The longitudinal speed of sound as a selection criterion for crystals of space group Cm

The task is to find, among 10 crystals of space group Cm, one with a longitudinal speed of sound of 2.76 km/s ± 0.20 km/s. Candidates are calculated one after another with PET-OMat-S+D3(BJ) in UPET.

For each candidate, the table lists the volume per atom obtained in earlier calculations.

```json
[
  {"candidate": "AlGaInAs3", "volume per atom (Å³)": 24.6},
  {"candidate": "AlGa2In2AsP4", "volume per atom (Å³)": 22.6},
  {"candidate": "TaNb2P3", "volume per atom (Å³)": 15.6},
  {"candidate": "Ti2TaVO8", "volume per atom (Å³)": 12.6},
  {"candidate": "CdHg3Te3Se", "volume per atom (Å³)": 33.5},
  {"candidate": "Bi3SbTe5Se", "volume per atom (Å³)": 32.4},
  {"candidate": "ScAl2GaIn2N6", "volume per atom (Å³)": 12.9},
  {"candidate": "GaAlSb2", "volume per atom (Å³)": 29.0},
  {"candidate": "Cd3HgTe3Se", "volume per atom (Å³)": 33.3},
  {"candidate": "Al2AsP", "volume per atom (Å³)": 21.5}
]
```

Among crystals of space group Cm, a larger volume per atom has mostly gone together with a lower longitudinal speed of sound in earlier results. The search uses this as a guide. The first run is for AlGa2In2AsP4 and gives 5.32 km/s. Because the last result exceeds the target, CdHg3Te3Se is taken next for its larger volume per atom of 33.5 Å³. Its result is 2.73 km/s. That is within the tolerance, so this is the crystal the search was meant to find.